Adjusting strain along [0001] under uniaxial stress to reach a set mean nearest-neighbour distance in MgAlInO4 (R3m)

This search looked for the strain along [0001] under uniaxial stress that brought the mean nearest-neighbour distance of MgAlInO4 (R3m) to 1.9705 Å, with a tolerance of 0.0005 Å, using SevenNet-l3i5 in SevenNet 0.13.0. Only the settings 0, +0.5, +1 and +1.5 % were available for the runs.

The search began at 0 %, which gave 1.9605 Å. Because stretching a crystal usually moves its atoms apart, a result that was too low indicated which side to search next. The workflow ran +0.5 % and obtained 1.9636 Å.

From the last two runs, a linear estimate placed the target near +1.61 %. The nearest available setting, +1.5 %, gave 1.9703 Å. With the result within the tolerance around the target of 1.9705 Å, the search was complete after three runs.